Finding the share of Al replaced by Ga that gives Al7Ni (I4/mmm) its target distance to the site's neighbours

The question for Al7Ni (I4/mmm) is at which share of Al replaced by Ga its distance to the site's neighbours reaches 2.8320 Å, within 0.0006 Å. We are answering it with PBEsol calculations in the unnamed code. For now, the set of settings we can run is limited to 0, 3.57, 7.14 and 14.29 %.

Starting from 14.29 %, we get 2.8426 Å. A value that is too high from the very end of the range narrows things down to one side. Our next run therefore used 3.57 %, and it returned 2.8322 Å. That result falls inside the tolerance, which completes the search.